# Thickness of a film with (11-20) faces needed to reach a target mean nearest-neighbour distance for MgZnCd2S4 (P3m1)

Sought here is the thickness of a film with (11-20) faces that gives MgZnCd2S4 (P3m1) a mean nearest-neighbour distance of 2.3555 Å within 0.0020 Å. The values come from PET-OMAD-S in UPET. Runs are possible only at 4, 6, 8 and 10 Å.

Starting at 6 Å yields 2.3774 Å. That is too high, and one run does not show which way to go, so a second run follows at 4 Å. It gives 2.3556 Å. This falls within the tolerance, so the search for 2.3555 Å ends with two runs.